Using SevenNet-0 in SevenNet 0.13.0, the transverse speed of sound was computed candidate by candidate to find, among 13 crystals of space group R3 that contain oxygen, one at 2.646 km/s within 0.070 km/s. Earlier calculations had provided the volume per atom for every candidate, as summarised in the following table.

| candidate | volume per atom (Å³) |
|---|---|
| ScAl2InO6 | 10.3 |
| ScAlIn2O6 | 11.6 |
| Ni3SeO6 | 10.1 |
| Li4TaNb2BiO12 | 11.3 |
| Lu2ScAlO6 | 11.7 |
| FeSnBi2O6 | 14.0 |
| LaScAlBiO6 | 13.4 |
| Mg2ZrGeO6 | 11.0 |
| MgZn3Cd2O6 | 13.8 |
| Li2NbVO6 | 10.5 |
| Sc2AlGa3In2O12 | 11.0 |
| Sc2GaInO6 | 11.8 |
| GaAgSn2O6 | 12.3 |

Candidates were chosen according to earlier findings for crystals of space group R3 that contain oxygen, in which a larger volume per atom mostly accompanied a lower transverse speed of sound.

First, 3.444 km/s was obtained for Sc2AlGa3In2O12.

The value lay above the target, and the search moved to a larger volume per atom. The candidate GaAgSn2O6, with a volume per atom of 12.3 Å³, gave 2.604 km/s.

This value fell within the tolerance, so the crystal was accepted and the search was concluded.